### Adjusting the pressure to set the volume per atom of SiC (Pnnm)

Calculations with PBEsol in GPAW were made to find at which pressure the volume per atom of SiC (Pnnm) would come to 10.726 Å³, with a tolerance of 0.040 Å³. Calculations could be performed at 0, 4, 8, 12 and 16 GPa, and at these settings alone.

The first run, at 0 GPa, gave 10.851 Å³. The value obtained so far was too high. Since pressure lowers the volume per atom, the next run used 4 GPa, which gave 10.651 Å³. 0 GPa and 4 GPa were neighbouring settings, and the target of 10.726 Å³ lay between their results, yet neither came within the tolerance. The closer was 4 GPa, with 10.651 Å³. A straight line between the two results reached the target at about 2.5 GPa.